# Which of the crystals that contain selenium has the wanted effective hole mass

Which of 13 crystals that contain selenium has an effective hole mass of 0.70 mₑ, within 0.07 mₑ? The effective hole mass is calculated for one candidate at a time. The calculations use rev-vdW-DF2 in VASP.

Each candidate's band gap comes from an earlier calculation. The table gathers these values.

| candidate | structure | band gap (eV) |
|---|---|---|
| WMoSe4 | Pmma | 0.8 |
| Y2Se3 | Pnma | 0.3 |
| Ga3InSe4 | Cm | 0.4 |
| Hf2Se3S | Cm | 0.4 |
| Pb4Bi4Te5Se5 | Pm | 0.5 |
| Mg4SnTeSe4 | R3m | 0.5 |
| PbSeO3 | P2_1/m | 2.9 |
| Ga2SeS | R3m | 1.0 |
| MgPbSeS | P6_3mc | 1.3 |
| WMo3Se4S4 | Pm | 0.7 |
| PdSeO3 | P2_1/m | 1.0 |
| WMoSe3S | Pm | 0.8 |
| Zn2TeSe | R3m | 0.4 |

Earlier results cover crystals that contain selenium. In them, the effective hole mass is mostly larger where the band gap is larger. This helps decide which candidate to try.

1. Start with Ga3InSe4. The calculation gives 0.14 mₑ.
2. This lies below the target. A larger band gap should help. Ga2SeS is taken next, with a band gap of 1.0 eV. The result is 0.30 mₑ.
3. That is too low. So the next crystal should have a larger band gap. The choice is MgPbSeS, with a band gap of 1.3 eV. It gives 0.70 mₑ.

This crystal meets the target of 0.70 mₑ. The search is complete.